At which strain along [001] under uniaxial stress does the mean nearest-neighbour distance of NiPtGe (Pm) come to 2.385 Å, to within 0.001 Å? We answer this question with PBEsol calculations in VASP 6.6.1. Calculations are available only at the following settings: -2, -1, 0, +1 and +2 %.

A first calculation at −1 % gives a value of 2.374 Å. As the value found so far is too low and stretching a crystal usually moves its atoms apart, the search continues with 0 %. The result at this setting is 2.378 Å.

A linear estimate from the last two results places the target near +1.7 %. We therefore run at +2 %, the nearest setting available, and obtain 2.386 Å. This value is close enough to 2.385 Å, and the search is complete after three runs.

The following table gathers the runs just described, arranged in the order in which they were performed.

<table>
<tr><th>strain (%)</th><th>mean nearest-neighbour distance (Å)</th></tr>
<tr><td>−1</td><td>2.374</td></tr>
<tr><td>0</td><td>2.378</td></tr>
<tr><td>2</td><td>2.386</td></tr>
</table>